### MgCN2 (R-3m): the share of Mg replaced by Zn required for a prescribed density

To determine at which share of Mg replaced by Zn the density of MgCN2 (R-3m) comes to 3.91 g/cm³ (within 0.07 g/cm³), we performed a series of LDA calculations with VASP 6.6.1. Runs can be carried out only at 0, 25, 50 and 75 %, with no intermediate settings.

We began at 25 %, which yields 2.99 g/cm³. With the value below the target and only one point available, we added a run at 75 %, which yields 3.87 g/cm³. The result lies close enough to 3.91 g/cm³ to fall within the tolerance, and no further runs are needed.